### Tuning the volume per atom of Cu6GeSn (Pmm2) by strain along [001] under uniaxial stress

Using GPAW with PBE, runs at several values of the strain along [001] under uniaxial stress are made until the volume per atom of Cu6GeSn (Pmm2) is within 0.01 Å³ of 13.91 Å³. Runs are available only at the following settings: 0, +1, +2 and +3 %.

The first run, at 0 %, gives 13.85 Å³.
So far the result is too low. It is known that stretching a crystal usually gives it more volume, which points the search toward +2 %. That run gives 13.91 Å³.
This is close enough to 13.91 Å³, so no further runs are needed.